## Finding the shear strain between [100] and [010] that gives Ge2SiN4 (Cc) a chosen band gap

The target is a band gap of 2.30 eV for Ge2SiN4 (Cc). A deviation of up to 0.01 eV is acceptable. We change the shear strain between [100] and [010] and calculate with PBE in GPAW. Keep in mind that only a few settings are available. They are 0, +1.2, +2.4 and +3.6 %.

First we try 0 %. We obtain 2.37 eV. The first run sat at one end of the range of settings, and its result came out too high. That leaves settings on one side only. The next run, at +1.2 %, gives 2.35 eV.

A straight line through the two latest points crosses the target at roughly +4.2 %. So we go to +3.6 %, the nearest setting. This gives 2.22 eV. Draw a straight line through the last two runs. It reaches the target at about +2.1 %. The nearest available setting is +2.4 %, which gives 2.30 eV. The result is close enough to the target of 2.30 eV. We can stop the search now.